## Density as a selection criterion for crystals of space group Immm that contain selenium

Among 12 crystals of space group Immm that contain selenium, one is sought whose density lies within 0.1 g/cm³ of 4.6 g/cm³. The density is obtained candidate by candidate from r2SCAN calculations in the unnamed code. For all candidates the mean atomic mass is available in advance:

| candidate | mean atomic mass (u) |
|---|---|
| Zr4HfSe10 | 88.87 |
| NaLiCu2Se2 | 52.49 |
| In2Se3 | 93.31 |
| Ge3Se2S | 67.98 |
| SnPb2TeSe2 | 136.44 |
| MgPb2TeSe2 | 120.71 |
| Y2Se3 | 82.95 |
| CdPb2TeSe2 | 135.39 |
| Li2PdSe2 | 55.65 |
| ZnPb2TeSe2 | 127.55 |
| Mg2SnSe3 | 67.37 |
| Al2Se3 | 58.18 |

Among crystals of space group Immm that contain selenium, a higher mean atomic mass has mostly gone with a higher density in earlier results, and the choice is guided by this.

Starting with Ge3Se2S, one obtains 5.3 g/cm³.

With the result above the target, NaLiCu2Se2 follows, having a mean atomic mass of 52.49 u, which is lower. Its result is 3.4 g/cm³.

A linear estimate from the last two results places the target near a mean atomic mass of 62.27 u. The closest remaining candidate is Al2Se3, at 58.18 u, which yields 4.5 g/cm³.

The result falls within the tolerance of the target, so this is the crystal being sought.